The aim is to find the biaxial strain in the (001) plane at which the density of Li2MnCoP2 (P-4m2) reaches 4.05 g/cm³, within 0.01 g/cm³. This is determined with r2SCAN+rVV10 calculations in the unnamed code. Runs are available at -1, -0.5, 0, +0.5 and +1 % and at no intermediate or further settings.

Starting at 0 %, the calculated value is 3.99 g/cm³. Because stretching a crystal usually lowers its density, a value that is too low indicates which side to search. The next setting was -1 %, and the result was 4.05 g/cm³. This meets the target within the tolerance. The search stops here, with two runs made in total.